The question here is at which biaxial strain in the (001) plane the mean nearest-neighbour distance of AlInAs2 (P-4m2) reaches 2.5023 Å, within 0.0010 Å. We answer it with PBEsol calculations in Quantum ESPRESSO. The set of settings that can be run is fixed to -1, 0, +1 and +2 %.

We start at 0 % and get 2.5099 Å. Running -1 % next gives 2.5017 Å. This setting was chosen because the value was too high and stretching a crystal usually moves its atoms apart.

Since the value is within the tolerance, the workflow stops at this point. Interpolated between runs, the setting for exactly 2.5023 Å comes to about -0.93 %.